At which strain along [010] under uniaxial stress does the volume per atom of TiNbN2 (C2/m) reach 9.882 Å³, within 0.006 Å³? Calculations with AM05 in SIESTA 5.4.2 answer the question. Calculations are available only at -1.5, -0.75, 0, +0.75 and +1.5 %.

The first run, at 0 %, gives 9.945 Å³.

So far the value is too high. It is known that stretching a crystal usually gives it more volume, and this points to -1.5 % as the next setting. The calculation there gives 9.884 Å³.

That is close enough to the target of 9.882 Å³, and the search stops here.